Using PET-MAD-S 1.6 in UPET, we searched for the strain along [1-100] under uniaxial stress giving a density of 5.393 g/cm³ for Ti7CN6 (R-3m), to within 0.005 g/cm³. The search was limited to the settings for which runs were possible, namely -3.6, -2.4, -1.2 and 0 %.

We started at −2.4 %, which gave 5.361 g/cm³.

So far the value had been too low. As stretching a crystal usually lowers its density, the search continued at −3.6 %, where the result was 5.392 g/cm³.

That result lay close enough to the target of 5.393 g/cm³, so no further runs were made.